### Searching crystals that contain titanium for a given longitudinal speed of sound

This page records a search among 10 crystals that contain titanium for a longitudinal speed of sound of 6.33 km/s (tolerance 0.10 km/s). Each candidate was calculated individually with MACE-MPA-0 as implemented in MACE.

The table below lists the mean atomic mass of each candidate, which is already known.

```
candidate           mean atomic mass (u)
Hf2TiTaN4 (P2/m)                   80.23
TiAlGa2O6 (R3)                     31.03
Ti3Si3N8 (P-6)                     24.28
TiCo4W (F-43m)                     77.91
TiAlPt2 (P4/mmm)                  116.25
TiVGe (P-62m)                      57.15
TiNbN2 (Imma)                      42.20
TiTaWN3 (P-62c)                    75.78
TiSi3C4 (P3m1)                     22.52
TiRuPb2O6 (P4/mmm)                 65.93
```

Among crystals that contain titanium, a higher mean atomic mass has in earlier results mostly gone together with a lower longitudinal speed of sound, and the search makes use of this. The value obtained for TiCo4W, the starting candidate, is 5.47 km/s. To raise the result, a candidate with a lower mean atomic mass is needed. TiVGe, at 57.15 u, gives 6.31 km/s. This crystal meets the target within the tolerance and is the one sought.